## Screening of crystals of space group P6/mmm for a target elastic constant C33

Which of 12 crystals of space group P6/mmm has an elastic constant C33 of 441.24 GPa, within 20.00 GPa, is examined here with PBEsol in VASP 6.6.1, the elastic constant C33 being calculated for one candidate at a time.

The following table lists the candidates together with their formation energy, taken from earlier calculations.

| candidate | formation energy (eV/atom) |
|---|---|
| La2Al3Ga3Pd4 | -0.825 |
| TaAl2 | -0.133 |
| ThCu2 | -0.177 |
| ThZn2 | -0.266 |
| SrGa2Pt3 | -0.866 |
| HfB2 | -1.095 |
| SrGa2Ir3 | -0.460 |
| Hf3AlB8 | -0.784 |
| ThNi2 | -0.409 |
| TiB2 | -1.125 |
| ZrB2 | -1.082 |
| LiHgC12 | -0.007 |

For crystals of space group P6/mmm, it is known from earlier results that the elastic constant C33 is mostly lower where the formation energy is higher. This relation served as a guide in the search. A value of 14.82 GPa is found for the first candidate, LiHgC12. To raise the result, a crystal with a lower formation energy is selected: ZrB2 (-1.082 eV/atom). Its calculation yields 453.67 GPa. The target of 441.24 GPa is reached within the tolerance, and the search was completed after two runs with this crystal.